The task is to find the pressure at which AlRu (CsCl type) has a Drude plasma energy of 7.93 eV, to within 0.01 eV. The Drude plasma energy is calculated with PBEsol in the unnamed plane-wave code. Keep in mind that the crystal can be computed at 0, 2.5, 5 and 10 GPa only.

We start at 0 GPa. The result is 7.86 eV.

Next comes 5 GPa, which gives 8.01 eV. It is chosen because the first run, made at the extreme setting, gave a value that was too low, so only settings on the opposite side are left to try.

The linear estimate from the last two runs is about 2.3 GPa. The closest setting we can use is 2.5 GPa, and there the result is 7.94 eV.

No more runs are needed, since this result is within the tolerance of the target.